## A search for a set lattice parameter a across crystals of the NiAs type

The task is to find which of 16 crystals of the NiAs type has a lattice parameter a of 3.9811 Å, within 0.0500 Å. We calculate the lattice parameter a one candidate at a time with SCAN in VASP 6.6.1.

The table below lists the known mean atomic mass of each candidate.

```
candidate  mean atomic mass (u)
CuSn                      91.13
BeTe                      68.31
LiI                       66.92
AlN                       20.49
VS                        41.50
GaN                       41.87
SiC                       20.05
AuSn                     157.84
MoN                       54.98
NbN                       53.46
RuSi                      64.58
SbS                       76.91
PdTe                     117.01
NbAs                      83.91
RhSn                     110.81
PdSn                     112.56
```

For crystals of the NiAs type, earlier results link a higher mean atomic mass to a larger lattice parameter a in most cases, and the search follows this trend.

The first candidate is SiC, with a lattice parameter a of 2.8531 Å. The value undershoots, so we select CuSn, whose mean atomic mass of 91.13 u is higher. This gives 4.1166 Å. From the last two results, a linear estimate gives a mean atomic mass of about 83.51 u. The closest candidate left is NbAs (83.91 u), which gives 3.4195 Å. After three runs, the search stops with no hit. The rule that guides it points to a mean atomic mass from 83.91 u to 91.13 u, and the remaining candidates all lie outside that window. CuSn comes closest, with 4.1166 Å.